For MgCl2 (rutile), the biaxial strain in the (001) plane required to bring the band gap to 7.089 eV, within 0.006 eV, was established by a series of G0W0@LDA calculations with ABINIT. The atomic positions and cell parameters had been optimized with PBE before these calculations were performed. Only the settings -2, -1, 0, +1 and +2 % could be sampled in the calculations.

A value of 7.101 eV resulted from the initial run at 0 %. A second run at −1 % was made to determine the direction, since the first value was too high. It yielded 7.138 eV.

Since the previous change moved the result away from the target, the next run was made on the opposite side, at +2 %, yielding 7.052 eV. A linear estimate from the previous two runs suggests +0.7 %. Accordingly, +1 % was chosen as the nearest available setting, yielding 7.072 eV. The target of 7.089 eV falls between the results obtained with 0 % and +1 %, which are neighbouring settings, yet neither result lies within the tolerance. The nearer value, 7.101 eV, corresponds to 0 %. An estimate of approximately +0.4 % is obtained by linear interpolation.